Which of 16 crystals of space group Cm has a mean nearest-neighbour distance of 2.001 Å within 0.030 Å is determined by r2SCAN calculations in GPAW 26.7.0, one candidate at a time.

The candidates, with their known mean atomic mass:

| candidate | mean atomic mass (u) |
|---|---|
| WSiGe | 94.85 |
| Hf2TaNbWC5 | 87.47 |
| Ge2Sb2Se5 | 87.07 |
| AlInAuAs3 | 93.92 |
| ZrSi5Ge4C2 | 45.52 |
| Si5Ge2C3 | 32.17 |
| Al3Ga2Sb4As | 78.24 |
| AlGaInP3 | 50.74 |
| Si4Ge5Sn2C | 60.41 |
| Ge4Sn3Te6Se | 106.52 |
| Sc2HfGeO7 | 41.18 |
| Si3GeSn3 | 73.29 |
| ZnHg3Se2S2 | 111.15 |
| MgGe2SnN4 | 43.04 |
| Ti4TaW3C4 | 81.00 |
| Si2GeC5 | 23.61 |

Earlier results for crystals of space group Cm show that those with a higher mean atomic mass mostly have a larger mean nearest-neighbour distance, which guides the choice.

The mean nearest-neighbour distance of Si3GeSn3, the first candidate, comes out as 2.481 Å. To lower the result, Si5Ge2C3 is chosen for its lower mean atomic mass of 32.17 u. It gives 2.005 Å. This crystal satisfies the target within tolerance and is the one sought.